Finding the strain along [110] under uniaxial stress at which BaSrHf2O6 (P4/mmm) reaches a given volume per atom

At which strain along [110] under uniaxial stress does the volume per atom of BaSrHf2O6 (P4/mmm) come to 14.20 Å³, within 0.01 Å³? This is found out here by a series of calculations with PBEsol, carried out in SIESTA 5.4.2. Runs are restricted to a fixed set of settings, namely -1, 0, +1 and +2 %.

A value of 14.05 Å³ is found in the first run, which is made at 0 %. So far the result is too low. It is known that stretching a crystal usually gives it more volume. Accordingly, +1 % is tried next, and 14.12 Å³ is obtained.

A linear estimate from the last two runs puts the target at about +2.1 %. Since the nearest setting that can be used is +2 %, the next run is made there. It gives 14.19 Å³. This is within the tolerance, so the search is complete.